**Screening crystals that contain lanthanum for a target minimum direct gap**

Which of 12 crystals that contain lanthanum has a minimum direct gap of 0.7 eV? A deviation of up to 0.1 eV is accepted. The minimum direct gap is computed with PBE in GPAW 26.7.0, for one crystal after another. The table below gives the known formation energy of each candidate. The values are taken from earlier calculations.

```
candidate   structure  formation energy (eV/atom)
LaLuTa2S8          Cm                     -1.2685
LaYAl2O6        P-3m1                     -3.1083
LaTaO4         P2_1/c                     -3.2174
SrLaInO4         I4mm                     -2.4634
Ca2LaTaO6        I4/m                     -2.9637
Cs2LiLaI6       Fm-3m                     -1.6315
NaLaTeSe          R3m                     -1.5687
NaLaTi2O6       I-42m                     -3.0010
La2ScAl3O9       Cmmm                     -3.0865
La2LuScO6        P3m1                     -3.3287
NaLaZr2O6       Fm-3m                     -3.0713
LaAl2SbO6          R3                     -2.6117
```

Among crystals that contain lanthanum, a higher formation energy mostly goes with a smaller minimum direct gap. The search uses this to choose the next candidate.

The search starts with Ca2LaTaO6. The result is 3.6 eV. Since the value is too high, the next crystal needs a higher formation energy. LaLuTa2S8 has a formation energy of -1.2685 eV/atom. Its calculated value is 0.7 eV. This is the crystal the search was looking for. It was found after two runs.